**Finding the right pressure for the volume per atom of TiO2 (P4_2/mnm)**

In this part we want to find the pressure at which the volume per atom of TiO2 (P4_2/mnm) reaches 10.08 Å³, within 0.02 Å³. To answer this we ran calculations with PBEsol in Quantum ESPRESSO. Our choice was restricted to the settings we could actually run, which were 0, 3, 6 and 12 GPa.

The first run, at 0 GPa, gives 10.34 Å³. So far the value is too high. We know that pressure lowers the volume per atom, so the next step was 3 GPa, which gave 10.21 Å³. A straight line through the last two runs reaches the target at about 6.0 GPa. The nearest setting we can use is 6 GPa, and it gives 10.08 Å³. We stopped here, since this result is within the tolerance. In total the search took three runs.